The goal is a strain normal to the plane of -0.65 % for CoSi2 (fluorite), within 0.10 %. We change the biaxial strain in the (001) plane and calculate the strain normal to the plane with PBEsol, using GPAW 26.7.0. Only the settings -1, -0.5, +0.5 and +1 % can be used for the runs.

First we calculate at -1 %. This gives 1.25 %. The value so far is too high. Since a crystal that is stretched in a plane usually gets thinner across it, we move to -0.5 %. It gives 0.61 %. A straight line through the last two runs reaches the target at about +0.48 %. The nearest available setting is +0.5 %. It gives -0.59 %. That meets the target of -0.65 %. No more runs are needed.